Adjusting the density of TiAl2Ni (Pmc2_1) by biaxial strain in the (100) plane

The question for TiAl2Ni (Pmc2_1) is at which biaxial strain in the (100) plane its density reaches 4.61 g/cm³, within 0.01 g/cm³. We answer it with PBEsol calculations in the unnamed plane-wave code. Runs exist for 0, +1, +2 and +3 % and for no other settings, so the question has to be answered on this grid.

The first run, at 0 %, gives 4.75 g/cm³. Our current result is too high. We know from physics that stretching a crystal usually lowers its density. This points to +1 % as the next setting, and the calculation gives 4.69 g/cm³. Drawing a straight line through the last two results, we expect the target near +2.3 %. We run the closest available setting, +2 %, and obtain 4.63 g/cm³. That step was not large enough, although the direction was correct. At +3 %, further along, the result is 4.57 g/cm³. The search therefore ends without a setting that reaches the target within the tolerance. The results for +2 % and +3 %, which sit next to each other in the range, bracket the target of 4.61 g/cm³, but both lie outside the tolerance. The best we can report is +2 %, with 4.63 g/cm³, and a linear interpolation places the target at roughly +2.3 %.